Screening crystals that contain germanium by band gap

Using LDA in Quantum ESPRESSO 7.5, we go through 13 crystals that contain germanium one at a time, looking for a band gap of 0.75 eV within 0.10 eV. For the structures, we relied on a prior relaxation with r2SCAN. We start from the known mean atomic mass of each candidate:

\begin{tabular}{lrr}
\hline
candidate & structure & mean atomic mass (u) \\
\hline
SiGeSn2O8 & I-4 & 38.84 \\
HfSiGe2 & P-4m2 & 87.96 \\
HfGe4SnO8 & P2/m & 51.12 \\
Si3Ge & P-4m2 & 39.22 \\
Pd3PtSiGe3 & Imm2 & 95.04 \\
Ni2Ge & P6\_3/mmc & 63.34 \\
Li2GeS3 & Cmc2\_1 & 30.45 \\
GeSnO4 & Pmmm & 42.56 \\
Ti2SiGeO8 & I-4m2 & 27.04 \\
ZrFe6Ge6 & P6/mmm & 66.31 \\
GeSnPb3C3 & Pmm2 & 106.12 \\
TaGe & Cmcm & 126.79 \\
ZnGeO3 & R-3 & 37.20 \\
\hline
\end{tabular}

We can use a trend from earlier results. For crystals that contain germanium, the band gap is mostly smaller where the mean atomic mass is higher.

Our first calculation, for ZnGeO3, gives 2.42 eV.

The value is too high. Going to a higher mean atomic mass, the next candidate is HfSiGe2 at 87.96 u, giving 0.00 eV.

A linear estimate from the last two results points to a mean atomic mass of roughly 72.23 u. The closest remaining candidate is ZrFe6Ge6, at 66.31 u, which gives 0.00 eV.

That is too low, so next we take a crystal with a lower mean atomic mass: GeSnO4, whose mean atomic mass is 42.56 u. It gives 0.77 eV.

This is the crystal we were looking for, found after four runs.